I looked for a crystal among 9 crystals of two elements with a band gap of 4.53 eV, give or take 0.10 eV. Each candidate was calculated in turn with mBJ in VASP 6.6.1. The crystal structures were relaxed with r2SCAN before these calculations.

The table below lists the mean atomic mass of each candidate, which was already known.

```
candidate    structure  mean atomic mass (u)
AlP           wurtzite                 28.98
TiO2              Pbca                 26.62
SiGe              Pmm2                 50.36
CdTe          wurtzite                120.00
LiN3              R-3m                 12.24
GaAs       zinc blende                 72.32
MgS                R3m                 28.18
SeO3              R-3c                 31.74
InAs       zinc blende                 94.87
```

Among crystals of two elements, a higher mean atomic mass has mostly gone with a smaller band gap in earlier results, so I let that guide which candidate to try. I began with GaAs and got 1.54 eV. Below the target, so I went to a lower mean atomic mass. LiN3 (12.24 u) gives 4.59 eV. That matches the target of 4.53 eV within the tolerance, so this crystal is the one, found after two runs.